### Target electron affinity for Hg (bcc): a scan over thickness of a film with (001) faces

We seek the thickness of a film with (001) faces for which the electron affinity of Hg (bcc) equals 3.98 eV within 0.03 eV. The calculations are done with r2SCAN+D3(BJ) using GPAW 26.7.0. Structural relaxation was done separately, using PBE. Runs were possible only at the settings 3.8, 5.7, 7.6 and 9.4 Å.

A first calculation at 3.8 Å returns 3.29 eV. Since the first setting lies at one end of the range, a result that is too low leaves only one side open. The search moves to 5.7 Å. This run gives 3.90 eV.

The direction was right, but the step was too small. A run at 7.6 Å goes further and yields 3.97 eV. The tolerance is met, and the search stops after three runs.

For reference, every run from this screening is given below. The rows follow the order of execution.

| thickness (Å) | electron affinity (eV) |
|---|---|
| 3.8 | 3.29 |
| 5.7 | 3.90 |
| 7.6 | 3.97 |